The task is to pick, from 8 platinum-doped crystals, the one whose substitution energy is 5.42 eV within 0.20 eV. We work through the candidates one by one, using r2SCAN in the unnamed code.

Before we start, it helps to look at the distance to the site's neighbours of each candidate, which is known from earlier calculations.

```
candidate  crystal structure                      defect  mean distance to neighbours (Å)
Nb                       bcc  Pt-doped, cell of 32 atoms                            2.851
NbN                NiAs type  Pt-doped, cell of 36 atoms                            2.380
Cr3Ir                  Pm-3n  Pt-doped, cell of 32 atoms                            2.602
Ni3Si             Cu3Au type  Pt-doped, cell of 32 atoms                            2.526
AlNi               CsCl type  Pt-doped, cell of 32 atoms                            2.579
In3Ni2                 P-3m1  Pt-doped, cell of 30 atoms                            2.819
TiO2                I4_1/amd  Pt-doped, cell of 30 atoms                            1.990
IrRu                      Cm  Pt-doped, cell of 30 atoms                            2.732
```

A useful pattern from earlier results: among platinum-doped crystals, a larger distance to the site's neighbours mostly comes with a lower substitution energy. We will use this as a guide.

Our first calculation is for Pt-doped In3Ni2, with a result of −0.83 eV. Too low. The next candidate should have a smaller distance to the site's neighbours, so we take Pt-doped NbN, at 2.380 Å, and get 5.40 eV. This lies within the tolerance, so the search ends with this crystal.